The minimum optical phonon frequency of Co3IrSi4 (R3) as a function of strain along [0001] under uniaxial stress

For Co3IrSi4 (R3), we need the strain along [0001] under uniaxial stress at which its minimum optical phonon frequency comes to 120 cm⁻¹ within 1 cm⁻¹. We find it with GFN1-xTB runs in tblite 0.8.0. Runs can only be done at -1, 0, +1 and +2 %.

First, at 0 %: 125 cm⁻¹. The value is above the target. With only one point, the direction is unclear, so we try +2 % and get 115 cm⁻¹.

Drawing a straight line through the last two points puts the target near +1.0 %. We run the closest available setting, +1 %, and get 120 cm⁻¹. Since this falls within the tolerance, no further run is needed.